At which strain along [010] under uniaxial stress does the uniaxial stress of Mg2SiGeN4 (Pc) come to 3.33 GPa, within 0.30 GPa? Calculations with PET-OMat-S, run in UPET 0.3.1, are used to find out. Calculations are available only at -1.5, -0.75, +0.75 and +1.5 %.

The first run, at -1.5 %, gives -3.36 GPa. At this stage the result is too low. It is known that more stretching needs more tensile stress, so the search moved to -0.75 %, which gave -1.69 GPa. A straight line through the last two runs reaches the target at about +1.50 %. The nearest available setting is +1.5 %, which gives 3.33 GPa. The result is within the tolerance, and no further runs are needed.